### Search among crystals that contain niobium for a target formation energy

Among 11 crystals that contain niobium, a formation energy of -2.260 eV/atom (tolerance 0.090 eV/atom) is sought. Each candidate is calculated in turn with PBEsol using VASP.

Earlier calculations give the mean nearest-neighbour distance of each candidate:

```
candidate           mean nearest-neighbour distance (Å)
TaNbGe2BiSb (Imm2)                               2.7576
NbWMo5 (Fmm2)                                    2.7096
NbInO4 (I-4m2)                                   2.0024
Hf3Nb3SnSb (R3)                                  2.7613
NbS2 (rutile)                                    2.4094
Mg2NbO3 (P-3m1)                                  2.0933
Nb2CoSi2 (Immm)                                  2.3953
NbMo3C2N2 (P3m1)                                 2.1696
NbGaPb2O6 (Amm2)                                 2.0377
Ba2NbRuO6 (Pmmm)                                 2.1470
Ti2TaNbN4 (R3m)                                  2.1316
```

In earlier results for crystals that contain niobium, the formation energy is mostly higher when the mean nearest-neighbour distance is larger. This is used to choose the next candidate.

1. The search starts with NbS2, which gives -0.954 eV/atom.
2. The result exceeds the target. Next is a crystal with a smaller mean nearest-neighbour distance, NbInO4 (2.0024 Å), which gives -2.281 eV/atom.

The target value -2.260 eV/atom is met by this crystal, and the search stops.